The question for HfTi2CN2 (Imm2) is at which strain along [100] under uniaxial stress its volume per atom reaches 10.340 Å³, within 0.006 Å³. I am answering it with PET-OMAD-S calculations in UPET 0.3.1. My runs are restricted to -1, -0.5, 0, +0.5 and +1 %.

I started at 0 %, which gives 10.287 Å³. The value so far was too low. Since stretching a crystal usually gives it more volume, I moved to +0.5 %, on the side this points to, and obtained 10.314 Å³.

On a linear estimate through the last two runs, the target lies at about +0.98 %. I used +1 %, the nearest available, and obtained 10.342 Å³. That is close enough to the target of 10.340 Å³, and the search ends here.